### A target maximum instantaneous d-shell moment among crystals that contain palladium

Calculations with PBEsol+DMFT in w2dynamics search 15 crystals that contain palladium for a maximum instantaneous d-shell moment of 1.33 μB, within 0.04 μB. One candidate is calculated at a time. The calculations used structures relaxed beforehand with r2SCAN. The DMFT results are for the paramagnetic state at 600 K.

For each candidate, the maximum lasting d-shell moment was calculated earlier. These values appear below.

```
candidate           max. lasting moment of a d shell (μB)
Pd3Ru (Cu3Au type)                                   0.95
PdRh2 (Immm)                                         0.22
TaPd (P4/nmm)                                        0.00
AlPd7 (Fm-3m)                                        0.08
ScPdSi (P-62m)                                       0.02
AgPd (P4/mmm)                                        0.03
TaPd (CsCl type)                                     0.03
HfTiPd6 (P4/mmm)                                     0.33
Sr2ZrPdO6 (Fm-3m)                                    0.00
TaPd3 (P6_3/mmc)                                     0.01
Zn2PdPtO4 (R-3m)                                     0.07
Ba2ZrPdO6 (Fm-3m)                                    0.02
PdPt3Te3Se5 (R3)                                     0.04
NiPdO2 (R-3m)                                        1.07
Al5CoPd3 (Imm2)                                      0.30
```

Earlier results for crystals that contain palladium show that those with a larger maximum lasting d-shell moment mostly have a larger maximum instantaneous d-shell moment. This trend guided the choice of candidates.

The search begins with AlPd7, which gives 0.71 μB.

The result is too low. The next crystal, HfTiPd6, has a larger maximum lasting d-shell moment of 0.33 μB. It yields 1.61 μB.

A straight line through the last two results puts the target at a maximum lasting d-shell moment of about 0.25 μB. Of the remaining candidates, PdRh2 comes nearest, with 0.22 μB. It gives 1.32 μB.

This crystal is the one sought. The search needed three runs in total.